Band gap of InB2N3 (P6_3/mcm) as a function of share of B replaced by Ga

This search looks for the share of B replaced by Ga at which the band gap of InB2N3 (P6_3/mcm) comes to 0.758 eV, to within 0.080 eV. LDA calculations, run in GPAW 26.7.0. The crystal structures used here had been relaxed with rev-vdW-DF2. The available settings are 0, 25, 50, 75 and 100 %, and no others can be run.

Starting at 50 %: 1.464 eV.

The value is above target. To find the direction, a second run at 25 % gives 1.804 eV.

The result moved away from the target, so 75 %, on the other side, is next: 0.932 eV.

Right direction, not far enough. Next run at 100 %: 0.704 eV.

The target is met within tolerance after four runs. No further runs.

For exactly 0.758 eV, interpolation gives about 94.1 %.